Worked example: which strain along [11-20] under uniaxial stress yields the wanted band gap for CaCN2 (R-3m)

The band gap of CaCN2 (R-3m) depends on the strain along [11-20] under uniaxial stress. We look for the strain along [11-20] under uniaxial stress at which it equals 3.830 eV, within 0.006 eV. All runs use SCAN in VASP. The calculations are limited to the settings -2.4, -1.2, 0, +1.2 and +2.4 %.

A first calculation at +2.4 % yields 3.800 eV. A first result below the target at the outermost setting leaves only one direction open. The search therefore turns to 0 % and finds 3.888 eV.

The linear estimate is +1.6 %. Of the available settings, +1.2 % is nearest. It yields 3.833 eV. The value matches the target within the tolerance. The search is complete after three runs.